Here is our question. Which of 8 crystals of space group P2_1/m that contain germanium has a band gap of 0.292 eV, within 0.030 eV? We calculate the band gap for one candidate at a time, using r2SCAN in GPAW. For each candidate, the mean nearest-neighbour distance has been calculated before. These values are collected below.

```
candidate,mean nearest-neighbour distance (Å)
Si3Ge,2.3691
SiGe,2.3805
Ge3Sn,2.5234
SiGe3,2.4160
Ge3C,2.1212
PdPtSiGe,2.4508
Pd4SiGe3,2.4805
Si2GeN4,1.7476
```

Here is a useful pattern from earlier results. Among crystals of space group P2_1/m that contain germanium, the band gap is mostly smaller when the mean nearest-neighbour distance is larger. This guides the search.

First we calculate Pd4SiGe3. The result is 0.000 eV.

The target is higher than this. We move to a crystal with a smaller mean nearest-neighbour distance. That is SiGe3, at 2.4160 Å. The result is 0.275 eV.

This crystal fits. The search is over.